Among 14 crystals that contain cadmium, one is sought whose formation energy is -1.479 eV/atom, within 0.060 eV/atom. Each candidate is calculated in turn, using PBEsol in VASP. The table below lists the volume per atom of each candidate. These values come from earlier calculations.

```
candidate      structure  volume per atom (Å³)
CdSnPbTe3             Cm                 30.47
Cd3Te2Se            Imm2                 32.11
CdCu2SnSe2S2          C2                 22.35
CdP2            P4_32_12                 22.85
CdSnBiSb             R3m                 35.64
GaCd2AgTe4         I-42m                 32.02
AlCdSbSe             R3m                 28.62
KCdSb             P6_3mc                 38.36
MgCdSeS               Pc                 25.30
Mg2ZnCd2CuO6          Cm                 13.07
ZnCdWO4           Pmc2_1                 11.60
Ti3Cd2O8            R-3m                 12.64
Cd2Pd             I4/mcm                 19.22
Mg3Zn2BeCd2S8       Cmm2                 20.96
```

Earlier results for crystals that contain cadmium show that those with a larger volume per atom mostly have a higher formation energy. This guides the choice.

The first candidate is GaCd2AgTe4. Its formation energy comes out as -0.297 eV/atom. The value is too high. So the search moves to a smaller volume per atom. The next candidate is Cd2Pd (19.22 Å³), which gives -0.255 eV/atom. For Cd2Pd, the value moved away from the target, against the rule. The volume per atom alone does not decide the result. The search continues. To bring the value down, we take Ti3Cd2O8, which has a smaller volume per atom (12.64 Å³). This gives -2.438 eV/atom. A straight line through the last two results puts the target at a volume per atom of about 15.53 Å³. Of the candidates left, Mg2ZnCd2CuO6 comes nearest, at 13.07 Å³. It gives -1.517 eV/atom. The value is close enough to -1.479 eV/atom. This crystal is therefore the answer.